At what biaxial strain in the (0001) plane does the mean nearest-neighbour distance of MgCd2Te2Se (P3m1) come to 2.7367 Å, within a tolerance of 0.0010 Å? This is settled by calculations at the PBE level in GPAW 26.7.0. Calculations are, however, available only at -1, 0, +1 and +2 %, so the answer must be drawn from these settings alone.

The first run, at 0 %, gives 2.7280 Å. Because stretching a crystal usually moves its atoms apart, a value that is too low indicates which side of the range to explore. The next run, at +2 %, yields 2.7469 Å. On a linear estimate, the target should be met at approximately +0.9 %. The closest setting on offer is +1 %, and there the result is 2.7373 Å. The result lies within the tolerance, so no further runs are needed.